The minimum direct gap of LuYAl2O6 (R32) as a function of biaxial strain in the (0001) plane

Using PBE in VASP, we search for the biaxial strain in the (0001) plane that gives LuYAl2O6 (R32) a minimum direct gap of 5.502 eV, within a tolerance of 0.030 eV. In this set of calculations, runs are possible at -2, 0, +1 and +2 % and nowhere in between.

We start at 0 % and get 5.265 eV. The value is too low, and one run alone does not show the direction, so we add a run at −2 %. Result: 5.519 eV. This is within tolerance: 5.519 eV at −2 %, found in two runs.